Selecting among crystals that contain copper by density

This section identifies which of 9 crystals that contain copper reaches a density of 4.5 g/cm³ to within 0.2 g/cm³. Each candidate is calculated in turn with HISS in the unnamed plane-wave code.

For each candidate, the mean atomic mass is available in advance, as listed below.

\begin{tabular}{lr}
\hline
candidate & mean atomic mass (u) \\
\hline
CaCuP (P6\_3/mmc) & 44.87 \\
CaCuAs (P6\_3/mmc) & 59.52 \\
ZnInCuSe3 (Cm) & 80.11 \\
Al2Cu (P2\_1/m) & 39.17 \\
MgCu2SiSe4 (I-42m) & 61.92 \\
Cu3Ag (I4/mmm) & 74.63 \\
CaCuSb (P6\_3/mmc) & 75.13 \\
TiCu (P4/nmm) & 55.71 \\
CoCuAuSn (Pmmm) & 109.54 \\
\hline
\end{tabular}

For crystals that contain copper, earlier results indicate that the density is mostly higher where the mean atomic mass is higher. This trend guides the search. As the first candidate, ZnInCuSe3 has a density of 5.6 g/cm³. This is above the target, so a crystal with a lower mean atomic mass is next: Cu3Ag, with 74.63 u. It gives 9.2 g/cm³. The value for Cu3Ag lies further from the target than expected from the mean atomic mass. This shows that the mean atomic mass is not all that counts. The search proceeds. Being above the target, the result calls for a lower mean atomic mass. The next candidate, Al2Cu at 39.17 u, gives 4.5 g/cm³. This crystal meets the target, and no further candidates are examined.